Target mean nearest-neighbour distance for ZrO2 (fluorite): search over pressure

The question for ZrO2 (fluorite) is which pressure gives a mean nearest-neighbour distance of 2.198 Å within 0.001 Å. Runs with rigid-ion Morse in LAMMPS settle it. The setting can take the values 0, 3, 6 and 9 GPa, and runs at intermediate settings are not possible.

The search begins at 0 GPa, which gives 2.205 Å. Setting 3 GPa is tried next and gives 2.198 Å. The choice follows from the last result being too high, since pressure usually brings the atoms closer together. With this, the target is met and the search is complete.